Among 12 crystals of space group P3m1 that contain sulfur, we search for one with a band gap of 1.659 eV within 0.030 eV, calculating each candidate separately with PBE0@PBE in GPAW 26.7.0. The calculations used crystal structures that had been relaxed beforehand with rev-vdW-DF2. For every candidate, the mean atomic mass is known beforehand, as shown below.

| candidate | mean atomic mass (u) |
|---|---|
| Mo2TeSe2S | 84.92 |
| W2TeS3 | 98.58 |
| Mo4TeSe5S2 | 80.86 |
| WMo2Se2S4 | 73.55 |
| WMo2S6 | 63.12 |
| Sn2SeS3 | 68.76 |
| HfSeS | 96.51 |
| ZrSnS4 | 56.36 |
| HfPtSe2S2 | 99.27 |
| W4TeSe5S2 | 110.16 |
| SnSeS | 76.58 |
| HfSnSeS3 | 78.73 |

The choice was guided by earlier results for crystals of space group P3m1 that contain sulfur, among which those with a higher mean atomic mass mostly have a smaller band gap.

ZrSnS4 is calculated first, with a result of 2.527 eV. Because this is too high, we move to a higher mean atomic mass and calculate HfPtSe2S2, whose mean atomic mass is 99.27 u. This gives 1.642 eV. This crystal is therefore the one the search was looking for.